## A crystal with a given effective electron mass among crystals that contain zinc

Calculations with LDA in VASP are run on 11 crystals that contain zinc, one after the other, until one has an effective electron mass of 0.414 mₑ within 0.010 mₑ. For each candidate, the band gap from earlier calculations is shown in the table.

| candidate | structure | band gap (eV) |
|---|---|---|
| Mg3ZnSe4 | P3m1 | 1.869 |
| MgZn3Se3S | Pm | 1.548 |
| MgZnGe2As4 | I-4 | 0.338 |
| MgZnSe2 | P6_3mc | 1.589 |
| MgZnSi2O6 | R3 | 4.837 |
| Li6ZnCl8 | Fm-3m | 4.289 |
| CaZnSeS | P3m1 | 1.760 |
| Zn3BeCd4Se8 | Pm | 0.842 |
| MgZn4SeS4 | R3m | 1.633 |
| Mg5ZnO6 | P-3m1 | 3.734 |
| ZnS | P6_3mc | 2.175 |

The choice is guided by earlier results for crystals that contain zinc. In these, the effective electron mass is mostly larger where the band gap is larger.

1. First candidate: Li6ZnCl8. Result: 0.451 mₑ.
2. Too high. Next is Mg5ZnO6, whose band gap is smaller at 3.734 eV. The result is 0.421 mₑ.

This crystal matches the target. No further candidates are needed.